# Finding the strain along [001] under uniaxial stress that gives CaTe (rock salt) the volume per atom we want

Our goal here is a volume per atom of 30.999 Å³ for CaTe (rock salt), within 0.050 Å³. We vary the strain along [001] under uniaxial stress and calculate each setting with WC in Quantum ESPRESSO 7.5. We can only run calculations at -2, -1, 0, +1 and +2 %, so those are the settings we have to work with.

We begin with 0 %, which gives 31.196 Å³. Right now we are too high. Here the physics helps: stretching a crystal usually gives it more volume. That points us to -2 %, which gives 30.734 Å³.

The linear estimate from the last two runs puts the target at about -0.9 %. So we go to -1 %, the nearest setting we have, which gives 30.965 Å³. We now hit 30.999 Å³ within the tolerance, which finishes the search after three runs.

The table below lists every run from above, in the order we ran them.

```
strain (%)  volume per atom (Å³)
0                         31.196
-2                        30.734
-1                        30.965
```